## Finding the pressure at which CaMg2Bi2 (P-3m1) reaches a target minimum direct gap

Which pressure gives CaMg2Bi2 (P-3m1) a minimum direct gap of 0.51 eV? We accept results within 0.02 eV. The calculations use VASP with PBEsol. Only a fixed set of settings can be used. These are 0, 1, 2 and 4 GPa.

We start at 1 GPa. The result is 0.60 eV.

We are above the target. To find the direction, we also run at 0 GPa. This gives 0.51 eV. This is close enough to 0.51 eV. The search ends after two runs.